### Control of volume per atom in Al2InAs2P (I-4m2) by pressure

The objective is a volume per atom of 22.93 Å³ for Al2InAs2P (I-4m2), to within 0.03 Å³, by adjusting the pressure. Each run is a GFN1-xTB calculation in tblite. Calculations are available only at the following settings: 0, 0.5, 1 and 2 GPa.

At 0 GPa, the initial run gives 23.26 Å³. With the result too high, the next setting is chosen on the side indicated by physics: pressure lowers the volume per atom. The run at 1 GPa returns 22.92 Å³.

This meets the tolerance, and the search is complete after two runs. For reference, interpolation between the runs gives about 0.971 GPa as the setting for exactly 22.93 Å³.